**A target band gap among crystals that contain gallium**

Which of 13 crystals that contain gallium has a band gap of 0.699 eV, within 0.090 eV? We calculate the band gap one candidate at a time with HSE06+D3(BJ) in VASP. Structural relaxation was done beforehand, with PBEsol.

The mean atomic mass of each candidate is already known and listed below:

| candidate | structure | mean atomic mass (u) |
|---|---|---|
| AlGaSbAs | R3m | 73.3 |
| CaGaSiH | P3m1 | 34.7 |
| AlGa2In3As6 | P1 | 80.0 |
| Al3GaP4 | P-43m | 34.3 |
| Ga2SbAs | P-4m2 | 84.0 |
| Ga4InAs2P3 | P1 | 63.6 |
| Ga2SbAs | P3m1 | 84.0 |
| AlGa2InSb4 | P3m1 | 96.0 |
| GaIn3Sb4 | P-43m | 112.7 |
| GaIn2AsP2 | Cc | 72.7 |
| Al2GaIn3Sb3As3 | Cm | 88.2 |
| GaP | zinc blende | 50.3 |
| GaP | wurtzite | 50.3 |

We choose candidates with one rule in mind: in earlier results for crystals that contain gallium, those with a higher mean atomic mass mostly had a smaller band gap.

First up is AlGaSbAs, which gives 1.140 eV.

The last value is too high. A higher mean atomic mass points to Ga2SbAs (P-4m2), at 84.0 u, which gives 0.692 eV.

This crystal meets the target, and the search ends after two runs.